The search here runs through 12 crystals of space group P-4m2, looking for a volume per atom of 25.92 Å³ within 0.80 Å³. Each candidate is calculated in turn with PBEsol, using GPAW. Each candidate comes with a known mean atomic mass, shown in the following table.

| candidate | mean atomic mass (u) |
|---|---|
| ZnCd3Te4 | 114 |
| Cd4Te3Se | 114 |
| Si5Ge6Sn | 58 |
| Fe2Co3Pt3 | 109 |
| TiCo8Mo3 | 67 |
| Si3Ge4Sn | 62 |
| NaCuHgTe2 | 108 |
| TiSi3C4 | 23 |
| Nb2Co3Ru3 | 83 |
| Y3SiGeF | 64 |
| B2SbN | 39 |
| CdPbP2 | 95 |

Guided by earlier results for crystals of space group P-4m2, the search relies on the finding that those with a higher mean atomic mass mostly show a larger volume per atom.

First up is B2SbN, with a result of 11.72 Å³. To bring the value up, a crystal with a higher mean atomic mass is chosen: CdPbP2, at 95 u. It gives 26.37 Å³. This is the crystal the search was looking for, found after two runs.